At which biaxial strain in the (110) plane does the volume per atom of BaSrHf2O6 (P4/mmm) come to 14.137 Å³, give or take 0.060 Å³? We answer this with PET-OMAD-S runs in UPET 0.3.1. The available settings are limited to -3, -1.5, 0, +1.5 and +3 %, and the answer must be sought among these.

Run 1 at -3 % gives 13.477 Å³. With the value too low and knowing that stretching a crystal usually gives it more volume, we step over to -1.5 %. That run gives 13.752 Å³. The linear estimate says about +0.6 %. We ran the nearest available setting, 0 %, and got 14.028 Å³. The last step went the right way but not far enough, so we went on to +1.5 %. It gives 14.306 Å³. So the available settings skip over the target: 0 % and +1.5 % are adjacent, their results straddle 14.137 Å³, and both are outside the tolerance. Closest is 0 % at 14.028 Å³. Linear interpolation between them suggests about +0.6 %.